Suppose a transverse speed of sound of 4.3 km/s is required, within 0.1 km/s. Which of 9 crystals of four elements provides it? We calculate candidates one at a time, using MACE with MACE-MPA-0.

For each candidate, the volume per atom from earlier calculations is listed here.

| candidate | structure | volume per atom (Å³) |
|---|---|---|
| AlCuAgPt | Pmmm | 14.6 |
| Sr2ScRuO6 | Fm-3m | 13.2 |
| NiCuAgSn | Pmn2_1 | 15.4 |
| ZrHf4PC4 | R3m | 13.6 |
| Ba4SiGe3O12 | P1 | 17.5 |
| KScTi2O6 | Fm-3m | 11.5 |
| AlIn2BO6 | R32 | 11.7 |
| MnAlCdCu | P4mm | 15.0 |
| GaAu2BiO4 | P-3m1 | 15.5 |

For crystals of four elements, a larger volume per atom mostly goes with a lower transverse speed of sound, as earlier results show. We use this to choose.

1. For GaAu2BiO4, the first candidate, the result is 1.4 km/s.
2. As the value falls short of the target, the next candidate should have a smaller volume per atom. This is KScTi2O6, at 11.5 Å³, which gives 5.0 km/s.
3. By a straight line through the two latest results, the target lies near a volume per atom of 12.3 Å³. Trying AlIn2BO6 (11.7 Å³) gives 3.2 km/s.

After three runs, the search stops. Given the results and the guiding rule, the wanted crystal should have a volume per atom between 11.5 Å³ and 11.7 Å³, yet no candidate still untried lies in that range. Of all the crystals computed, KScTi2O6 came closest, with 5.0 km/s.